We want the thickness of a film with (10-10) faces at which BeO (wurtzite) has a mean nearest-neighbour distance of 1.6295 Å. A tolerance of 0.0040 Å is allowed. The runs use MACE-MPA-0 in MACE. Runs are possible only at 4.7, 9.3, 14 and 18.7 Å.

The search begins at 4.7 Å, where the value is 1.5219 Å. As the first run was made at an end of the range and fell short, there is just one direction left to explore. Trying 14 Å gives 1.6177 Å. Right direction, too short a step. Next run: 18.7 Å. Result: 1.6277 Å. This meets the target. At 18.7 Å, the value is 1.6277 Å. The search took three runs.

Below are all the runs from above. They appear in the order in which they were made.

| thickness (Å) | mean nearest-neighbour distance (Å) |
|---|---|
| 4.7 | 1.5219 |
| 14 | 1.6177 |
| 18.7 | 1.6277 |